We want to find the biaxial strain in the (0001) plane at which CaNi4O8 (R-3m) has a volume per atom of 12.057 Å³, to within 0.030 Å³, using PBE calculations in VASP 6.6.1. Calculations are available only at the following settings: -3.6, -2.4, -1.2 and 0 %.

The first run, at 0 %, gives 12.239 Å³.

With the result too high, we can rely on a simple physical fact: stretching a crystal usually gives it more volume. The setting that this suggests next is −2.4 %, and it gives 11.849 Å³.

A straight line through the last two runs reaches the target at about −1.1 %. The nearest available setting is −1.2 %, which gives 12.045 Å³.

Since this agrees with 12.057 Å³ within the tolerance, the search is complete after three runs.

It is useful to see these runs side by side, so the table below repeats each of them in the order in which it was made.

<table>
<tr><th>strain (%)</th><th>volume per atom (Å³)</th></tr>
<tr><td>0</td><td>12.239</td></tr>
<tr><td>−2.4</td><td>11.849</td></tr>
<tr><td>−1.2</td><td>12.045</td></tr>
</table>